Adjusting biaxial strain in the (0001) plane to reach a target band gap in AlBN2 (P3m1)

The task is to find the biaxial strain in the (0001) plane that brings the band gap of AlBN2 (P3m1) to 5.093 eV within 0.040 eV. To this end, calculations were performed with G0W0@PBE in VASP. The geometries were not relaxed in the present calculations. They had been relaxed earlier with PBEsol. The available settings are limited to -3, -2, -1 and 0 %, and calculations at intermediate values are not possible.

The initial run was made at 0 % and produced 5.352 eV.

The first run used the setting at one end of the range, and its value came out too high. That leaves only the settings on one side, so -2 % is tried next. It gives 5.013 eV.

The target lies between the results at -2 % and 0 %, so the next run was made at -1 %, which lies between them. It gave 5.195 eV.

Although the target of 5.093 eV lies between the results of the neighbouring settings -2 % and -1 %, neither result is within the tolerance, and the search concludes here. The closest is -2 %, with 5.013 eV. A linear estimate between the two results puts the target near -1.6 %.